Calculations with Stillinger-Weber in LAMMPS locate the strain along [100] under uniaxial stress that brings the volume per atom of Zn3HgSe2S2 (Cm) to 22.44 Å³, within 0.01 Å³. Values exist only at -1.5, -0.75, 0, +0.75 and +1.5 %, with no intermediate settings.

Run one, at 0 %, gives 22.56 Å³.
With the current value too high, the search moves to −1.5 %, because stretching a crystal usually gives it more volume. This setting gives 22.44 Å³.
This is within the tolerance of the target, and the search ends.